Target: an in-plane Young's modulus of 71.6 N/m for HfTeS (single layer), within 0.5 N/m, reached by adjusting the share of Te replaced by Se. Each run is a PBE calculation in GPAW 26.7.0. No settings other than 0, 33.3, 66.7 and 100 % are available for runs.

A first run at 33.3 % gives 64.6 N/m. The value is too low, and the direction to go is not yet clear. A second run at 66.7 % gives 67.9 N/m. The step went the right way and fell short, so 100 % is tried next. It gives 71.8 N/m. With 71.8 N/m at 100 %, the target of 71.6 N/m is reached. Total: three runs. Exactly 71.6 N/m would be expected at about 98.3 %, interpolating between runs.